**Search over thickness of a film with (010) faces for a given minimum direct gap in Zn2Cd2TeSe3 (Cm)**

This section looks for the thickness of a film with (010) faces at which the minimum direct gap of Zn2Cd2TeSe3 (Cm) is 1.564 eV, within 0.050 eV. All runs use PBEsol in Quantum ESPRESSO. The accessible settings are limited to 4.2, 6.3, 8.4 and 10.5 Å, and no intermediate values can be run.

Starting at 10.5 Å, the result is 1.402 eV.

Because the opening run used the extreme setting and fell short of the target, the remaining options all lie on one side of it. Next in line is 8.4 Å, with a result of 1.589 eV.

That result lies within the tolerance, so the search stops here after two runs.